Which value of the pressure gives TaGa3 (I4/mmm) the wanted mean nearest-neighbour distance

At which pressure does the mean nearest-neighbour distance of TaGa3 (I4/mmm) come to 2.677 Å, within 0.002 Å? We answered this with PBEsol calculations in CP2K 2026.2. Only 0, 3, 6 and 9 GPa are available as settings for the runs.

The run at 3 GPa gives 2.660 Å.

The current result is too low. Because pressure usually brings the atoms closer together, the search moved to 0 GPa, which gave 2.678 Å.

The target was 2.677 Å, and this result is within the tolerance. The search ended after two runs.

The exact value of 2.677 Å corresponds to about 0.17 GPa, interpolated between the runs.